This search looks for the biaxial strain in the (0001) plane that brings the mean nearest-neighbour distance of ZrMoN2 (P-6m2) to 2.0914 Å, to within 0.0020 Å, using r2SCAN calculations in VASP 6.6.1. The set of permitted settings is limited to -0.5, 0, +0.5 and +1 %.

The search starts at 0 %, where the result is 2.1024 Å. The result is too high, and because stretching a crystal usually moves its atoms apart, the search moves to -0.5 %. This run gives 2.0919 Å. The target of 2.0914 Å is met within the tolerance after two runs.